Our target is a maximum zone-centre phonon frequency without LO shift of 148.46 cm⁻¹, within 20.00 cm⁻¹, among 12 crystals that contain indium. Candidates are calculated one at a time with PET-OMat-S in UPET.

We start from the mean nearest-neighbour distance values of the candidates, which earlier calculations have already provided.

\begin{tabular}{lr}
\hline
candidate & mean nearest-neighbour distance (Å) \\
\hline
Ti4AlInC2 (P-6m2) & 2.3299 \\
ScIn2N3 (P-3m1) & 2.3091 \\
Al2In3As4P (Cm) & 2.5011 \\
In2FeCu4Mo (R-3m) & 2.6362 \\
VInAsN (P3m1) & 2.2546 \\
Zn3InAs2P (P-6m2) & 2.5129 \\
Ga2InSbN2 (I-4m2) & 2.1836 \\
ZrAlInC (P-6m2) & 2.4193 \\
In4CuAg3 (Pmm2) & 2.8630 \\
In4Cu3Sn (P4mm) & 2.8945 \\
Ga3InN4 (P3m1) & 1.9848 \\
GaInN2 (P-4m2) & 2.0396 \\
\hline
\end{tabular}

Among crystals that contain indium, a larger mean nearest-neighbour distance has mostly gone together with a lower maximum zone-centre phonon frequency without LO shift in earlier results. This trend guides which candidate we try next. First in line is ScIn2N3. Its maximum zone-centre phonon frequency without LO shift is 558.30 cm⁻¹. Being above the target, this calls for a candidate with a larger mean nearest-neighbour distance. In4Cu3Sn, at 2.8945 Å, gives 132.41 cm⁻¹. That result lies within the tolerance, which makes this crystal the one sought. The search took two runs in total.